### Screening crystals of space group Cc for a target band gap

The question here is which of 10 crystals of space group Cc has a band gap of 0.23 eV, to within 0.05 eV. I calculated the band gap of the candidates one after another with PBEsol, using VASP.

The following table gives the previously calculated mean nearest-neighbour distance for each candidate.

| candidate | mean nearest-neighbour distance (Å) |
|---|---|
| Ga2CdO4 | 1.892 |
| Sr2SeSO2 | 2.016 |
| BaBrClO6 | 1.715 |
| CdSiAsP | 2.355 |
| HfSiGeN4 | 1.796 |
| LiPSe2 | 2.377 |
| ZnBeCdTe3 | 2.528 |
| AlIn2Sb3 | 2.720 |
| GaB2Sb3 | 2.329 |
| ScSbSe3 | 2.716 |

Within crystals of space group Cc, earlier calculations show that the band gap mostly moves against the mean nearest-neighbour distance, such that a larger mean nearest-neighbour distance means a smaller band gap. The search followed this trend.

I began with ScSbSe3 and found a band gap of 0.39 eV.

This is too high, so I turned to a crystal with a larger mean nearest-neighbour distance: AlIn2Sb3, whose mean nearest-neighbour distance is 2.720 Å. It gave 0.23 eV.

With this result inside the tolerance, I identified this crystal as the one sought.